# Screening crystals of three elements for a target minimum direct gap

The task is to find, among 8 crystals of three elements, one with a minimum direct gap of 1.9 eV, within 0.1 eV. Candidates are calculated one after another with r2SCAN+D3(BJ)-ATM in the unnamed code. Before these calculations, all structures were relaxed with a different method, PBE.

For all candidates, the mean atomic mass is known in advance:

| candidate | mean atomic mass (u) |
|---|---|
| ZrHf2N4 (Pm) | 72.0 |
| Si3Ge3N8 (Cc) | 29.6 |
| AlInAs2 (R3m) | 72.9 |
| Ga3As2P (Imm2) | 65.0 |
| Mg6ZnSe7 (R-3m) | 54.6 |
| Mg6ZnS7 (R-3m) | 31.1 |
| GeSnO4 (P2_1/c) | 42.6 |
| Mg6ZnO7 (R-3m) | 23.1 |

We can use a trend from earlier results for crystals of three elements: those with a higher mean atomic mass mostly show a smaller minimum direct gap.

1. We start with AlInAs2, which gives 0.9 eV.
2. The result is too low. Going to a lower mean atomic mass leads us to Mg6ZnSe7 (mean atomic mass 54.6 u), with a result of 1.9 eV.

This crystal meets the target within the tolerance, and no further candidates need to be checked.